The goal is a minimum direct gap of 2.274 eV, within 0.005 eV, for Sn3PbSe2S2 (single layer). The setting to adjust is the biaxial strain in its plane, and each run uses PBE0@PBE in GPAW 26.7.0. The crystal structures were relaxed beforehand with PBEsol, a different method from the one used for these values. Runs can only be set up at the following settings: -1.5, -0.75, 0, +0.75 and +1.5 %.

The search begins at +1.5 %, which gives 2.404 eV. Since the starting setting was an extreme one and its result came out too high, the search can only move in one direction. Trying +0.75 % gives 2.358 eV. A straight line through the last two runs reaches the target at about -0.62 %. The nearest available setting is -0.75 %, which gives 2.289 eV. Since the last step did not go far enough, we continue to -1.5 % and get 2.277 eV. This result lies within the tolerance, and the search ends here.